The aim here is to find the biaxial strain in the (0001) plane at which the volume per atom of ZnCdTe2 (R3m) reaches 29.554 Å³ within 0.060 Å³, using bond-order calculations in LAMMPS. Runs are available at -3, -2, -1 and 0 % and at no other settings, which means the setting in question can only be one of these.

The initial run is made at 0 % and gives 30.672 Å³. It is known that stretching a crystal usually gives it more volume. With the current value too high, this pointed the search toward -1 %, and the run there gave 30.274 Å³.

A linear estimate from the last two results places the target near -2.8 %. The closest setting available is -3 %, where the value is 29.514 Å³. The result is within the tolerance of the target, which concludes the search.